Aim of this series: the strain along [100] under uniaxial stress giving Ge6SnTe6Se (Cm) a density of 5.816 g/cm³ within 0.009 g/cm³, found from runs with PBE in VASP. Runs were possible only at 0, +1.5, +3 and +4.5 %.

The first run, at 0 %, gave 5.876 g/cm³. So far the result was too high. It is known that stretching a crystal usually lowers its density. On that basis +1.5 % was chosen next. It gave 5.818 g/cm³. The search ended here, since the result was inside the tolerance. Total: two runs.